# Searching among crystals of space group P6_3/mmc for a target basal-plane thermal expansion coefficient at 300 K

To find which of 8 crystals of space group P6_3/mmc reaches a basal-plane thermal expansion coefficient at 300 K of 4.47 ×10⁻⁶/K within 0.20 ×10⁻⁶/K, the candidates are calculated one by one with PET-OMAD-S in UPET 0.3.1. From earlier calculations, the shear modulus is available for every candidate. These values appear in the table that follows.

| candidate | shear modulus (GPa) |
|---|---|
| BaAgAs | 29 |
| BaAgSb | 26 |
| ZrBeSi | 117 |
| OsB2 | 171 |
| BaAgBi | 23 |
| BaLiAs | 26 |
| SrAuSb | 31 |
| HfBeSi | 123 |

The choice of the next candidate draws on earlier results for crystals of space group P6_3/mmc: there, a higher shear modulus mostly accompanies a smaller basal-plane thermal expansion coefficient at 300 K. With BaLiAs as the first candidate, the result is 19.87 ×10⁻⁶/K. To bring the value down, the next candidate is OsB2, whose shear modulus is higher at 171 GPa. The result is 4.46 ×10⁻⁶/K. This crystal is therefore the one that was sought.